Using r2SCAN in VASP 6.6.1, I looked for the strain along [111] under uniaxial stress at which the volume per atom of WO3 (ReO3 type) equals 13.801 Å³ to within 0.009 Å³. Only the following settings could be computed: -2.4, -1.2, 0, +1.2 and +2.4 %.

The first calculation, at +2.4 %, comes out at 13.887 Å³.

So far the value was too high. It is well established that stretching a crystal usually gives it more volume, so the next setting to try was +1.2 %, and it gave 13.845 Å³.

By a straight line through the last two points, the target should lie around -0.1 %. At 0 %, the nearest setting, the result is 13.802 Å³.

That result lies within the tolerance, so three runs were all it took.